The task is to find, among 10 crystals of space group Fm-3m, one with a band gap of 1.8 eV ± 0.1 eV. Candidates are calculated one by one with r2SCAN in GPAW. The crystal structures used here were relaxed beforehand with PBEsol.

The candidates and their known mean atomic mass are as follows:

| candidate | mean atomic mass (u) |
|---|---|
| Cs3Sb | 130.1 |
| K2TiCl6 | 37.6 |
| K2SeBr6 | 70.7 |
| SrCaSn2O6 | 46.1 |
| Cs2MnH6 | 36.3 |
| Cs2SnBr6 | 96.0 |
| Ni3Si | 51.0 |
| ScPb2PS6 | 68.3 |
| VW3 | 150.6 |
| K2SnCl6 | 45.5 |

Earlier results on crystals of space group Fm-3m give a trend. Where the mean atomic mass is higher, the band gap is mostly smaller. The choice of candidate follows it.

The first candidate is Cs3Sb. Its band gap comes out at 1.3 eV. The result is below the target, so a crystal with a lower mean atomic mass comes next. This is Cs2SnBr6, with 96.0 u. Its result is 1.7 eV. This crystal is the one sought. No further candidates need checking.